For LaS (rock salt), the pressure is varied until the Fermi velocity equals 7.508 ×10⁵ m/s within 0.020 ×10⁵ m/s. All runs use PBEsol in VASP 6.6.1. No settings other than 0, 2, 4 and 6 GPa are available for runs.

The search begins at 0 GPa, which gives 7.217 ×10⁵ m/s. The result from the first run, made at one end of the settings, is too low. The search is thus confined to one side, and 2 GPa follows. The value obtained is 7.373 ×10⁵ m/s. The last two runs, joined by a straight line, point to about 3.7 GPa. At 4 GPa, the nearest available, 7.517 ×10⁵ m/s is obtained. This result lies within the tolerance, so no further runs are needed. Total: three runs.